### Finding the biaxial strain in the (001) plane that gives ZrTiO4 (I-4m2) the band gap we want

This example shows how to search for the biaxial strain in the (001) plane that brings the band gap of ZrTiO4 (I-4m2) to 2.02 eV, within 0.01 eV. Each run is a PBE calculation in CP2K 2026.2. Only the following settings are available for the runs: -1, 0, +1 and +2 %.

The first run, at 0 %, gives 2.17 eV.

This is above the target. To see which way to move, we need a second run, so we try −1 % and get 2.25 eV.

If we draw a straight line through the last two results, it meets the target at roughly +1.9 %. We therefore run at +2 %, the closest available setting, and get 2.02 eV.

This is within the tolerance, so the search ends here.